Target: a maximum zone-centre phonon frequency without LO shift of 795.5 cm⁻¹ for TiGeO4 (Cmmm), tolerance 3.0 cm⁻¹. Variable: biaxial strain in the (001) plane. Calculations: PBE in VASP 6.6.1. Only the settings -1.6, -0.8, 0, +0.8 and +1.6 % can be run.

A first calculation at 0 % returns 771.6 cm⁻¹. This is below the target. One run does not show which direction to go, so a second run is made at -1.6 %. It gives 801.0 cm⁻¹. Between -1.6 % and 0 % the result crosses the target. The run at -0.8 % gives 786.1 cm⁻¹. The results for the adjacent settings -1.6 % and -0.8 % enclose 795.5 cm⁻¹, yet each lies outside the tolerance. The closest result belongs to -1.6 % and amounts to 801.0 cm⁻¹. Joining the two results by a straight line gives an estimate of about -1.30 % for the target.